The aim is to find, among 14 crystals of space group I-42d, one with a lattice parameter c of 11.249 Å within 0.070 Å. Candidates are calculated one at a time with PBE+D3(BJ) in CP2K 2026.2. The table below gives the known mean atomic mass of every candidate.

```
candidate,mean atomic mass (u)
CdSiAs2,73
InCuTe2,108
LiAlTe2,72
ZnGeAs2,72
LiGaTe2,83
LiInTe2,94
MgGeAs2,62
GaInSb2,107
ZnCdTe2,108
InAlSb2,96
CdGeAs2,84
AlAgSe2,73
CuInS2,61
GaCuS2,49
```

Within crystals of space group I-42d, earlier data show that crystals with a higher mean atomic mass mostly also have a larger lattice parameter c. This is used to direct the search.

The first candidate is CuInS2, whose lattice parameter c comes out as 11.121 Å.

The result falls short of the target, so the search turns to a higher mean atomic mass. With MgGeAs2, whose mean atomic mass is 62 u, the value is 11.143 Å.

As the value is below the target, ZnGeAs2 is tried next, having a higher mean atomic mass (72 u). It yields 11.249 Å.

This matches the target of 11.249 Å within the tolerance, so the search is complete.